Calculations with PBE+D3(BJ) in the unnamed plane-wave code were used to locate the uniaxial strain along x at which the volume per atom of SnO (P4/nmm) came to 17.39 Å³, within 0.03 Å³. Only the settings -3, -2.4, -1.8, -1.2, -0.6 and 0 % were available for the calculations.

We started at 0 % and obtained 17.52 Å³. The value obtained so far was too high. Since stretching a crystal usually gives it more volume, the search moved to −1.2 %, which gave 17.31 Å³. A straight line through the last two runs reached the target at about −0.74 %. The nearest available setting, −0.6 %, gave 17.41 Å³. This met the target of 17.39 Å³ within the tolerance, completing the search after three runs.